This page tracks a search: what biaxial strain in the (100) plane brings the density of Sc3Al2GaN6 (Amm2) to 4.084 g/cm³, to within 0.010 g/cm³? The calculations use PET-OMat-S+D3(BJ) in UPET 0.3.1. We pick the answer from -2.4, -1.2, 0, +1.2 and +2.4 %, because those are the only settings we can run.

Our first run uses 0 % and returns 4.018 g/cm³.

So far the result is too low. We know that stretching a crystal usually lowers its density, so the next run uses -1.2 % and gives 4.082 g/cm³. That is within the tolerance, so no further runs are needed.